I am looking for a crystal among 11 films that contain aluminium whose ionisation energy is 6.94 eV, give or take 0.10 eV. Each candidate is calculated separately with rev-vdW-DF2 in VASP 6.6.1. The geometries come from an earlier relaxation with PBEsol. For each candidate, the band gap is known from earlier calculations:

```json
[
  {"candidate": "Al4C3(11-20)", "crystal structure": "R-3m", "film": "6.7 Å", "band gap (eV)": 1.41},
  {"candidate": "YAl2N3(110)", "crystal structure": "Cmc2_1", "film": "5.0 Å", "band gap (eV)": 1.50},
  {"candidate": "AlGa2As3(100)", "crystal structure": "Imm2", "film": "10.1 Å", "band gap (eV)": 0.74},
  {"candidate": "Al2O3(0001)", "crystal structure": "R-3c", "film": "8.7 Å", "band gap (eV)": 4.70},
  {"candidate": "Al4AsP3(010)", "crystal structure": "Cm", "film": "9.8 Å", "band gap (eV)": 0.94},
  {"candidate": "ScAlInN3(11-20)", "crystal structure": "P3m1", "film": "9.4 Å", "band gap (eV)": 0.40},
  {"candidate": "AlInSbP(11-20)", "crystal structure": "R3m", "film": "10.5 Å", "band gap (eV)": 0.33},
  {"candidate": "GaAlN2(11-20)", "crystal structure": "P3m1", "film": "9.4 Å", "band gap (eV)": 2.27},
  {"candidate": "AlInO3(11-20)", "crystal structure": "R3c", "film": "10.3 Å", "band gap (eV)": 1.85},
  {"candidate": "ScAlN2(11-20)", "crystal structure": "R-3m", "film": "9.1 Å", "band gap (eV)": 0.91},
  {"candidate": "LiAlS2(11-20)", "crystal structure": "P3m1", "film": "11.3 Å", "band gap (eV)": 2.41}
]
```

Earlier results for films that contain aluminium show that those with a larger band gap mostly have a higher ionisation energy. I used this to guide the choice.

For ScAlInN3(11-20), the first candidate, I get 4.45 eV. Since the result is below the target, I picked a crystal with a larger band gap: LiAlS2(11-20), at 2.41 eV. It gives 6.20 eV. That is too low, so the next candidate should have a larger band gap. I chose Al2O3(0001), whose band gap is 4.70 eV. It gives 6.93 eV. I stopped after three runs, since Al2O3(0001) gives 6.93 eV and so meets the target.